The search runs over 12 crystals of space group Cm. The target formation energy is −2.235 eV/atom, within 0.070 eV/atom. One candidate at a time gets a SevenNet-l3i5+D3(BJ) calculation in SevenNet 0.13.0.

Here is the mean nearest-neighbour distance of each candidate. We know these from earlier calculations.

```
candidate,mean nearest-neighbour distance (Å)
Sc3AlInN5,2.161
ZnCd2Sn3O6,2.126
ZnCd3Te4,2.742
GaIn5Se6,2.608
ScAlO3,1.859
Mo4Te3SeS4,2.496
AlInO3,1.903
AlInSe3,2.510
BiSb5Te7Se2,2.976
Zn3CdHg2S6,2.402
AlGaIn2O6,1.956
AlInS3,2.371
```

For crystals of space group Cm, a larger mean nearest-neighbour distance mostly goes with a higher formation energy. That is what earlier results show. So it guides which candidate we pick.

We calculate ZnCd3Te4 first and get −0.358 eV/atom. The value is above the target. Next comes a crystal with a smaller mean nearest-neighbour distance: AlGaIn2O6, at 1.956 Å. Its result is −1.969 eV/atom. The result is too high, so the next mean nearest-neighbour distance should be smaller. ScAlO3 has 1.859 Å. It gives −3.205 eV/atom. Draw a straight line through the last two results. It puts the target at a mean nearest-neighbour distance of about 1.935 Å. Of the crystals left, AlInO3 comes nearest, at 1.903 Å. It gives −2.209 eV/atom. That is close enough to the target. This crystal is the one, and it took four runs to find.